The task: find the strain along [001] under uniaxial stress at which CoCu2Ag (Pmm2) has a transverse strain of −0.240 %, give or take 0.050 %. Calculations with PBEsol, run in SIESTA, will answer it. Keep in mind that runs can only be done at the following settings: -1.6, -0.8, +0.8 and +1.6 %.

To begin, a run at −0.8 % yields 0.237 %. So far the value is too high. Since a crystal that is stretched in one direction usually shrinks across it, the next setting should lie on the side this points to, so we try +1.6 %. It gives −0.458 %. Next, we draw a straight line through the last two points. It meets the target near +0.85 %, so we run at +0.8 %, the closest setting, and get −0.235 %. Since this lies within the tolerance, no further runs are needed.